## Finding the biaxial strain in the (10-10) plane that sets the band gap of AlGa2N3 (P6_3mc)

The target is a band gap of 2.556 eV for AlGa2N3 (P6_3mc), within 0.008 eV. The setting to vary is the biaxial strain in the (10-10) plane. Each run uses PBEsol in VASP 6.6.1. We can run the calculation at -3, -2, -1 and 0 % only.

At 0 %, the first run gives 2.482 eV. The first value was too low, and it came from an end setting. Only one direction is open. The next run uses −2 % and gives 2.605 eV.

Draw a straight line through the last two results. It meets the target near −1.2 %. So the next run is at −1 %, which gives 2.551 eV. This is within the tolerance of the target value. We stop here after three runs.